On the biaxial strain in the (001) plane at which Al2Ga3InN6 (Cm) attains a set minimum direct gap

The search concerns Al2Ga3InN6 (Cm): which biaxial strain in the (001) plane gives a minimum direct gap of 1.694 eV, within 0.005 eV? It is carried out with LDA in GPAW 26.7.0. A separate r2SCAN relaxation preceded these calculations. Runs are restricted to the settings -1, 0, +1 and +2 %.

The search begins at 0 %, which gives 1.727 eV. This lies above the target. For a second point, the run at +1 % gives 1.697 eV. The target is reached within the tolerance, and the search is stopped.